For TiVO3 (R-3), what biaxial strain in the (0001) plane gives an in-plane stress of -4.372 GPa within 0.400 GPa? Calculations with SevenNet-0, done in SevenNet, will tell us. Runs were not possible at arbitrary settings. We could use -2, -1, +1 and +2 % and no others.

A first run at +2 % returns 4.211 GPa. The result so far is too high. Since more stretching needs more tensile stress, the next setting should lie on the side that corrects this, so we ran -1 %, which gave -2.030 GPa. The last two runs define a straight line, and it meets the target at about -2.1 %. Since -2 % is the nearest setting we can use, we run there and find -4.206 GPa. This meets the target within the tolerance, and the search stops here. All together, three runs were made.